Goal: find the biaxial strain in its plane at which the work function of Nb2VMo3S12 (single layer) reaches 6.048 eV, within 0.009 eV. Calculated with PBE in CP2K 2026.2. Settings are limited to -3, -1.5, 0, +1.5 and +3 %. Other values cannot be run.

Initial setting 0 %. Got 6.095 eV.

Too high. Probe at +1.5 % to find the direction. It gives 6.147 eV.

A line through the last two points hits the target near -1.4 %. Closest option is -1.5 %. Got 6.047 eV.

This meets the target of 6.048 eV. Done after three runs.